The task is to find, among 13 crystals that contain aluminium, one with a transverse speed of sound of 4.009 km/s (within 0.050 km/s). Candidates are calculated one by one using PET-OMat-S in UPET.

Here is the volume per atom of each candidate, from earlier calculations.

\begin{tabular}{lr}
\hline
candidate & volume per atom (Å³) \\
\hline
AlTlAsP (P3m1) & 25.77 \\
AlGa6Sb4As3 (R3m) & 27.39 \\
Ba4Y2ScAlSe10 (Cm) & 30.50 \\
Ti3Al2Mo (P-3m1) & 16.11 \\
AlIn2AsP2 (I-4m2) & 25.31 \\
Al3Sb2As (Cc) & 27.80 \\
Al2NiS4 (C2/m) & 16.75 \\
Al3Ga3Sb2N4 (Cm) & 15.49 \\
Al4Co2RhRu (I4/mmm) & 12.59 \\
AlGa4AsP4 (Imm2) & 21.40 \\
TiAl2 (fluorite) & 19.90 \\
Al2AsP (P4/mmm) & 17.52 \\
Al2In2SbAs3 (Fmm2) & 27.95 \\
\hline
\end{tabular}

Earlier results for crystals that contain aluminium show that those with a larger volume per atom mostly have a lower transverse speed of sound. We use this to choose the next candidate.

We start with Al3Ga3Sb2N4 and get 3.242 km/s. The result is too low. We move to Al4Co2RhRu, whose volume per atom is smaller at 12.59 Å³, and get 3.997 km/s. This is the crystal we were looking for, so the search stops here.